Here we search for one setting. What volume per atom brings the pressure of AgCl (rock salt) to 3.6 GPa? We accept any result within 0.2 GPa. The runs use the unnamed code with PBE0. The answer must come from the settings we can actually run. Those are 20.049, 20.458, 21.277 and 21.328 Å³, and only those.

First try: 20.049 Å³. This gives 4.9 GPa. We are too high at the moment. Recall that a smaller volume means a higher pressure. This points us to 21.277 Å³, which gives 1.4 GPa. A linear estimate from the last two runs puts the target near 20.505 Å³. We take the closest setting we have, 20.458 Å³. The result is 3.6 GPa. That meets the tolerance. No further runs are needed.